### Matching a target longitudinal speed of sound among crystals of three elements

The longitudinal speed of sound of 10 crystals of three elements is not yet known. One with 4.2 km/s, within 0.1 km/s, is wanted. They are calculated one at a time with optB88-vdW in CP2K 2026.2.

For each candidate, the mean nearest-neighbour distance is already known from earlier calculations. The values follow.

| candidate | structure | mean nearest-neighbour distance (Å) |
|---|---|---|
| ZrSiTe | P4/nmm | 2.81 |
| TiPdGe | half-Heusler | 2.59 |
| YGaN2 | P-4m2 | 2.10 |
| Si2Ge3Sn | Imm2 | 2.46 |
| Cs2SnI6 | Fm-3m | 3.22 |
| CsBiS2 | R-3m | 3.05 |
| TiPdSn | half-Heusler | 2.70 |
| LaTlS2 | R-3m | 3.01 |
| ZrGeN2 | R-3m | 2.31 |
| CdPbAs2 | I-42d | 2.72 |

Earlier results for crystals of three elements show that a larger mean nearest-neighbour distance mostly goes with a lower longitudinal speed of sound. This guides the choice among the candidates. The first calculation, for LaTlS2, gives 3.6 km/s. Since this falls short of the target, the search moves to a smaller mean nearest-neighbour distance. ZrSiTe has 2.81 Å and gives 4.2 km/s. This crystal matches the target. The search ends after two runs.